This search looks for the thickness of a film with (010) faces that brings the density of states near the Fermi level of W2Mo (Fmmm) to 0.84 states/eV per atom within 0.01 states/eV per atom, using Quantum ESPRESSO 7.5 with PBEsol. Only the following settings are available for runs: 4.5, 6.7, 8.9 and 11.1 Å.

At 4.5 Å, the first calculation comes out at 0.97 states/eV per atom. With the first run at the end of the range already too high, every remaining candidate lies on one side. The workflow picks 6.7 Å and obtains 0.88 states/eV per atom. The last step went the right way but not far enough, so we go further, to 11.1 Å. It gives 0.71 states/eV per atom. With the target bracketed by 6.7 Å and 11.1 Å, we pick 8.9 Å from the range between them and obtain 0.84 states/eV per atom. This is within the tolerance of the target, so the search stops here.